We search 11 indium vacancies in crystals that contain arsenic for a defect formation energy of 1.42 eV, within 0.09 eV, calculating one candidate at a time with PBEsol in VASP. Previous calculations supply the outward shift of the neighbours for all candidates, which the table shows.

\begin{tabular}{lrrr}
\hline
candidate & crystal structure & defect & mean outward shift of neighbours (Å) \\
\hline
GaIn3Sb2As2 & Pm & In vacancy (site 2 of 3), cell of 31 atoms & -0.535 \\
AlIn6As5P2 & Cm & In vacancy (site 6 of 6), cell of 27 atoms & -0.388 \\
In5Sb2As3 & R3m & In vacancy (site 1 of 5), cell of 29 atoms & -0.656 \\
In3AsP2 & I-4m2 & In vacancy (next to 4 P), cell of 29 atoms & -0.226 \\
In4AsN3 & P-43m & In vacancy, cell of 31 atoms & -0.769 \\
In4AsP3 & Amm2 & In vacancy (next to 1 As and 3 P), cell of 31 atoms & -0.321 \\
In6SbAsP4 & Pm & In vacancy (site 1 of 6), cell of 23 atoms & -0.167 \\
Al2In3As2P3 & Cm & In vacancy (site 1 of 3), cell of 29 atoms & -0.374 \\
Ga2In3As5 & R3m & In vacancy (site 2 of 3), cell of 29 atoms & -0.427 \\
AlIn4Sb3As2 & R3m & In vacancy (site 3 of 4), cell of 29 atoms & -0.556 \\
Al2In2BAs5 & Cm & In vacancy (site 2 of 2), cell of 29 atoms & -0.369 \\
\hline
\end{tabular}

For indium vacancies in crystals that contain arsenic, earlier results link a larger outward shift of the neighbours to a higher defect formation energy in most cases. We let this steer the search.

First we calculate the In vacancy in Al2In3As2P3, which gives a defect formation energy of 3.71 eV.

Too high. A smaller outward shift of the neighbours should help, so we try the In vacancy in In4AsN3 (-0.769 Å) and get 1.50 eV.

That value matches the target, 1.42 eV, and the search ends after two runs.